Search among crystals that contain lead for a crystal with a set shear modulus

Among 10 crystals that contain lead, a crystal with a shear modulus of 23.78 GPa, within 3.00 GPa, is sought. Candidates are calculated one after the other with PBE in the unnamed plane-wave code. Values of formation energy from earlier calculations are given below for each candidate.

```
candidate           structure  formation energy (eV/atom)
Sn3Pb3Te5S               Pmmm                       -0.34
PbZrO3       cubic perovskite                       -2.42
Cs2Pb2IBr5             I4/mmm                       -1.35
PbS                 rock salt                       -0.56
La2Pb                P6_3/mmc                       -0.47
ZrTiPb2O6              P4/mmm                       -2.33
GePb2                   I-4m2                        0.27
SnPb2Te2Se              P-3m1                       -0.42
Zn3PbTe2SeS                Cm                       -0.46
YPb3               Cu3Au type                       -0.30
```

In choosing candidates, use is made of earlier results for crystals that contain lead, in which a lower shear modulus was mostly found where the formation energy was higher. A first calculation was made for ZrTiPb2O6, giving 83.36 GPa. Since the result was too high, SnPb2Te2Se was chosen next for its higher formation energy of -0.42 eV/atom. A value of 25.98 GPa was obtained. The target of 23.78 GPa is met by this crystal, so the search is ended here.